Finding the biaxial strain in the (001) plane at which Co2NiSi6 (I4/mmm) reaches a target strain normal to the plane

This part of the report searches for the biaxial strain in the (001) plane that gives Co2NiSi6 (I4/mmm) a strain normal to the plane of -2.60 %, within 0.30 %, based on calculations with PBE in the unnamed code. Only the settings -2.4, -1.2, +1.2 and +2.4 % were available for the runs.

I started with a run at +1.2 %, which gives -1.41 %.

It is known that a crystal that is stretched in a plane usually gets thinner across it. As the current value was too high, this pointed towards +2.4 %, and that run returned -2.71 %. As this falls within the allowed deviation from -2.60 %, the search stopped here, having taken two runs in total.